Which of 12 films with (010) faces has an electron affinity of 4.8 eV, within 0.1 eV? To answer this, the electron affinity was calculated one candidate at a time using PBEsol in SIESTA. All calculations were done on structures that had previously been relaxed with r2SCAN.

Earlier calculations provide the band gap of all the candidates, and these values are collected in the following table.

\begin{tabular}{lrrr}
\hline
candidate & crystal structure & film & band gap (eV) \\
\hline
YSc2AlInN5(010) & Imm2 & 9.2 Å & 0.855 \\
Zn2CdHg2Te5(010) & Imm2 & 4.5 Å & 1.908 \\
ZrHfSe4(010) & P2\_1/m & 4.0 Å & 1.511 \\
ZrHfO4(010) & Pc & 15.1 Å & 3.478 \\
HfO2(010) & Pca2\_1 & 5.0 Å & 3.563 \\
AlGaIn4N6(010) & Cm & 10.2 Å & 0.741 \\
AlGa2As2P(010) & Cm & 7.9 Å & 1.147 \\
SiO2(010) & Cc & 8.7 Å & 1.673 \\
TaAsO(010) & P2\_1/c & 5.6 Å & 0.182 \\
ScInN2(010) & Pmc2\_1 & 12.2 Å & 1.218 \\
Cu2GeS3(010) & Imm2 & 5.5 Å & 0.149 \\
LaLuY2O6(010) & Cm & 5.5 Å & 2.782 \\
\hline
\end{tabular}

The choice of candidates was guided by earlier results for films with (010) faces, which show that those with a larger band gap mostly have a smaller electron affinity.

The first calculation was done for ScInN2(010), and the result is 3.9 eV. The value is below the target, so the search moves to a candidate with a smaller band gap. This is TaAsO(010), whose band gap is 0.182 eV, and it gives 4.6 eV. As this is too low, a crystal with a smaller band gap was needed, so Cu2GeS3(010) (band gap of 0.149 eV) came next and gave 4.8 eV. As this falls within the allowed deviation from 4.8 eV, this crystal is the one that was sought, and the search stopped here.